For YNbSiGeS8 (I-4m2), the aim is a band gap of 1.882 eV, within 0.010 eV, and the biaxial strain in the (001) plane needed for it is sought through calculations with HSE06@PBE in GPAW 26.7.0. Before these calculations, the structures were relaxed with another method, LDA. Runs could be performed at -3, -2, -1 and 0 % and at no other settings.

The first run, at 0 %, gives 1.647 eV. With the first run placed at the extreme end of the range and its result too low, the search could only move in one direction. −2 % was therefore tried next, giving 1.797 eV. By a linear estimate from the last two runs, the target lies at about −3.1 %. At −3 %, the nearest setting available, the value is 1.881 eV. The result falls within the tolerance, which concluded the search.